This page records a search for the biaxial strain in the (0001) plane that brings the volume per atom of Cs2Al2SO3 (R-3m) to 21.1 Å³ (tolerance 0.1 Å³), using MACE-MPA-0 as implemented in MACE 0.3.16. The available settings are limited to -0.75, 0, +0.75 and +1.5 %.

A first calculation at 0 % gives a value of 20.9 Å³. The result up to this point is too low. Given that stretching a crystal usually gives it more volume, the setting +0.75 % is taken next, and it gives 21.1 Å³. The result is within the tolerance, so no further runs are needed. The search required two runs in total.